For VCo2MoSi2 (P-4m2), we vary the pressure until the mean nearest-neighbour distance matches 2.364 Å within 0.001 Å. All runs use PBE in VASP 6.6.1. The available settings are limited to 0, 1.5, 3, 4.5 and 6 GPa.

We start at 0 GPa and obtain 2.370 Å. We know that pressure usually brings the atoms closer together. As the present value is too high, the search continues with 3 GPa and obtains 2.359 Å. From a straight line through the two most recent runs, the target lies at roughly 1.6 GPa. At 1.5 GPa, the closest available setting, we find 2.364 Å. This value is within the tolerance, which ends the search.